# Matching a given Young's modulus among crystals of space group C2 that contain tellurium

The Young's modulus of 10 crystals of space group C2 that contain tellurium is calculated one candidate at a time, with MACE-MPA-0 in MACE 0.3.16, until one comes within 2 GPa of 36 GPa. The volume per atom of each candidate, known from earlier calculations, is listed in the following table.

| candidate | volume per atom (Å³) |
|---|---|
| Ga2Cu2TeS3 | 21.300 |
| Si2TeO3 | 19.027 |
| GaInTeSe | 31.201 |
| Li2Ga2TeS3 | 22.799 |
| AlGaCu2Te2Se2 | 25.336 |
| GaTlTeSe | 32.093 |
| GaAuGeTe2Se2 | 28.927 |
| MgZnCd2Hg2Te6 | 35.323 |
| Al2Ga2GeSb2Te | 28.590 |
| MgZn4CdTe6 | 31.700 |

In selecting candidates, use was made of the observation that crystals of space group C2 that contain tellurium with a larger volume per atom mostly have a lower Young's modulus, according to earlier results.

The first calculation, for Si2TeO3, yields a Young's modulus of 62 GPa. Since the result is too high, GaAuGeTe2Se2 is chosen next for its larger volume per atom of 28.927 Å³. Its calculated value is 36 GPa. As the result lies within the tolerance, the search ended with this crystal.